## A crystal with the target substitution energy among arsenic-doped crystals that contain oxygen

The question is which of 13 arsenic-doped crystals that contain oxygen reaches a substitution energy of 2.248 eV within 0.300 eV. Each candidate gets its own MACE-MPA-0 calculation in MACE. Below is the change in volume per atom of each candidate, taken from earlier calculations.

```
candidate   crystal structure                      defect  change in volume (%)
ThSeO                  P4/nmm  As-doped, cell of 24 atoms                  0.33
SnO2                     Pa-3  As-doped, cell of 24 atoms                 10.43
Al2O3                    R-3c  As-doped, cell of 40 atoms                  7.68
KZn2BBr2O3                R32  As-doped, cell of 36 atoms                  0.97
In2PO5                    P-1  As-doped, cell of 32 atoms                  5.52
MgSiO3                   Pnma  As-doped, cell of 40 atoms                  7.55
BaTiO3                   Amm2  As-doped, cell of 40 atoms                  5.82
HfSO                    P2_13  As-doped, cell of 24 atoms                  0.89
SiO2                       P1  As-doped, cell of 24 atoms                  1.35
Ca2SnO4                  Pbam  As-doped, cell of 28 atoms                  6.47
BaSrTi2O6                 R3m  As-doped, cell of 30 atoms                  6.24
ZnAlNO                 Pmc2_1  As-doped, cell of 32 atoms                  4.56
Si2N2O                 Cmc2_1  As-doped, cell of 30 atoms                  2.25
```

The choice is guided by earlier results for arsenic-doped crystals that contain oxygen, where a larger change in volume per atom has mostly come with a higher substitution energy. Starting with As-doped SiO2, I obtain a substitution energy of 6.350 eV. To bring the value down I go to a smaller change in volume per atom: As-doped ThSeO at 0.33 % gives 2.273 eV. This crystal meets the target within the tolerance, and I stopped after two runs.